The task was to determine the biaxial strain in the (001) plane that brings the density of GaInTl2Se4 (P2/m) to 7.57 g/cm³ within 0.01 g/cm³. I used PBEsol in GPAW for this. As it stands, we can compute results at 0, +0.5, +1 and +1.5 % and at no other settings.

A first run at +0.5 % gave a value of 7.52 g/cm³.

With the result too low, I relied on the fact that stretching a crystal usually lowers its density. That points towards 0 %, which gave 7.57 g/cm³.

As this is within the tolerance, no further runs were needed. The search took two runs in total.